# Finding the biaxial strain in the (0001) plane at which Si4Sn (R3m) has the desired mean nearest-neighbour distance

The task is to find the biaxial strain in the (0001) plane that gives Si4Sn (R3m) a mean nearest-neighbour distance of 2.4030 Å within 0.0008 Å. Each run is an r2SCAN calculation in the unnamed plane-wave code. Calculations can only be done at -0.75, 0, +0.75 and +1.5 %.

The first run, at +1.5 %, gives 2.4088 Å. So far the value is too high. The next setting follows from the fact that stretching a crystal usually moves its atoms apart, which points to +0.75 %. Its result is 2.4035 Å. The search ends at +0.75 %, where the value of 2.4035 Å meets the target. It needed two runs.